**Identification of a crystal with a given effective electron mass among crystals of space group Cm**

The aim is to identify, among 10 crystals of space group Cm, a crystal with an effective electron mass within 0.01 mₑ of 0.21 mₑ. The effective electron mass is obtained with rSCAN in VASP for a single candidate at a time. These calculations start from structures that had been relaxed with PBEsol. The table below gives, for each candidate, the band gap obtained in earlier calculations.

```
candidate,band gap (eV)
ScGa3O6,3.40
YSc4In2N7,1.26
GdGa3O6,2.78
Ga2AsP,1.38
Al3Ga3InN7,2.25
AlGa2SbP2,1.05
AlGa3In2As3P3,1.16
AlGa3O6,3.35
AlGa3In2As5P,0.83
AlGa3In2AsP5,1.43
```

Among crystals of space group Cm, a larger band gap has generally gone together with a larger effective electron mass in earlier results, and the search makes use of this.

AlGa3O6 is calculated first and gives 0.30 mₑ. A smaller band gap is called for, as the last value was too high. For GdGa3O6, with a band gap of 2.78 eV, the calculation gives 0.29 mₑ. As the result exceeds the target, the next candidate should have a smaller band gap. Al3Ga3InN7, with 2.25 eV, gives 0.23 mₑ. Being too high, this result points to a crystal with a smaller band gap. The choice falls on AlGa3In2AsP5 (1.43 eV), which yields 0.21 mₑ. The search thus ends with this crystal, whose value matches the target of 0.21 mₑ within the tolerance.